This search looks for the pressure that gives YAl2InN4 (Pmmm) a band gap of 2.49 eV, within 0.01 eV. All runs use GLLB-SC in GPAW. Geometry relaxation was done separately, using PBEsol. The choice is limited to 0, 2.5, 5 and 7.5 GPa. Runs at other settings are not possible.

Starting point: 0 GPa. Result: 2.40 eV. Run one was at an extreme setting. The value was below the target. Only one direction is left to search. 5 GPa was tried next. Result: 2.57 eV. A straight line through the last two runs reaches the target at about 2.6 GPa. The nearest available setting is 2.5 GPa. It gives 2.49 eV. This is close enough. The search is complete after three runs.